The task is to find, among 10 crystals of space group I4mm that contain silicon, a crystal with a density of states near the Fermi level of 0.398 states/eV per atom, within 0.009 states/eV per atom. The density of states near the Fermi level is computed for one candidate after another, using WC in FLEUR. The crystal structures were relaxed beforehand with PBE. Each candidate's mean atomic mass is given below. These values are known before the search begins.

| candidate | mean atomic mass (u) |
|---|---|
| SrZnSi3 | 47 |
| SrAuSi3 | 74 |
| MoSiGe | 66 |
| CoNiRuSi6 | 43 |
| SrAgSi3 | 56 |
| NiIrRuSi6 | 58 |
| WSiGe | 95 |
| NiPdRuSi6 | 48 |
| SrCdSi3 | 57 |
| Nb2VSi5Ge | 50 |

For crystals of space group I4mm that contain silicon, earlier results link the mean atomic mass to the density of states near the Fermi level. A higher mean atomic mass mostly comes with a lower density of states near the Fermi level. The search follows this trend.

First we take WSiGe. Its density of states near the Fermi level is 0.180 states/eV per atom.

That value is too low. A lower mean atomic mass should help, so we try SrCdSi3 (57 u). The result is 0.319 states/eV per atom.

Too low. Next comes CoNiRuSi6, with a lower mean atomic mass of 43 u. It yields 0.396 states/eV per atom.

This is within the tolerance. So this crystal is the one we were looking for.